The question is which of 11 crystals that contain cobalt has a density of 6.3 g/cm³, within 0.2 g/cm³. I calculate the density with PBE in the unnamed plane-wave code, one candidate at a time.

The table below gives the known mean atomic mass of each candidate.

```
candidate            mean atomic mass (u)
AlCo (CsCl type)                    42.96
Fe2Co2Ni (I4mm)                     57.65
Al2Ga3Co5 (R-3m)                    55.78
Fe7Co5Pt2 (Cmmm)                    76.84
CoWSi4 (P4/mmm)                     59.19
TiBeCo2 (Heusler)                   43.69
CoNi2Cu3Rh2 (Fmm2)                  71.60
Ti3Co2Ni2Si5 (Pmm2)                 43.27
Co7Sn4 (P-6m2)                      80.67
NbCo8Mo3 (P-4m2)                    71.02
FeCoSi4 (P4/mmm)                    37.85
```

For crystals that contain cobalt, earlier results link a higher mean atomic mass to a higher density in most cases. That guided which candidate I took.

Starting with CoNi2Cu3Rh2, I obtain a density of 9.7 g/cm³. Since the result is above the target, I picked a crystal with a lower mean atomic mass: TiBeCo2, at 43.69 u. It gives 6.7 g/cm³. From the last two runs, a straight line reaches the target at a mean atomic mass of about 39.97 u. I took FeCoSi4 (37.85 u), the nearest one left, and got 4.9 g/cm³. The straight line through the last two results meets the target near a mean atomic mass of 42.39 u, so I ran AlCo, whose mean atomic mass of 42.96 u is the closest left. It gives 6.2 g/cm³. That matches the target of 6.3 g/cm³, and the search ends after four runs.